Goal: find the share of Zr replaced by Sn at which the band gap of Zr3GeO8 (I-42m) reaches 1.1 eV, within 0.2 eV. Calculations with PBEsol in VASP 6.6.1 answer this. Runs are possible only at 0, 33.3, 66.7 and 100 %.

At 66.7 % the result is 2.1 eV. Too high, with no direction known from one run. Second run at 0 %: 4.0 eV. That step went the wrong way. The next run, at 100 % on the other side, gives 1.0 eV. This is within the tolerance, so the search ends. Between the runs, exactly 1.1 eV corresponds to about 97.0 %.